The question is which of 11 crystals of four elements has a longitudinal speed of sound of 3.77 km/s, within 0.10 km/s. To answer it, the longitudinal speed of sound is calculated with SevenNet-0 in SevenNet 0.13.0, one candidate after the other. Earlier calculations give the volume per atom for every candidate, as shown in the table.

| candidate | structure | volume per atom (Å³) |
|---|---|---|
| ZrGe2SnO8 | Cmmm | 11.324 |
| YSc2InO6 | Cm | 13.477 |
| TiTaNbCo9 | Amm2 | 11.935 |
| AlGaIn2Se6 | P-6m2 | 25.425 |
| YAlInN3 | P3m1 | 12.124 |
| YTi2CuO6 | Pmn2_1 | 11.572 |
| Cd8Te4Se3S | P3m1 | 32.602 |
| HfTiTaCo9 | P4mm | 12.174 |
| ZnCd2HgS4 | P3m1 | 24.917 |
| CaZn2CdO4 | Pm | 14.434 |
| ScAlIn2N4 | Cmmm | 11.688 |

Earlier results indicate that, for crystals of four elements, the longitudinal speed of sound is mostly lower where the volume per atom is larger. The choice of candidates follows this pattern.

The search begins with YAlInN3. Its longitudinal speed of sound is 6.63 km/s. This is too high, so a crystal with a larger volume per atom is tried next: AlGaIn2Se6, whose volume per atom is 25.425 Å³. It gives 3.45 km/s. Next comes ZnCd2HgS4, whose volume per atom of 24.917 Å³ is closest to the linear estimate of 24.087 Å³. Its result is 3.81 km/s. This is the crystal that was sought, and no further candidates need to be checked.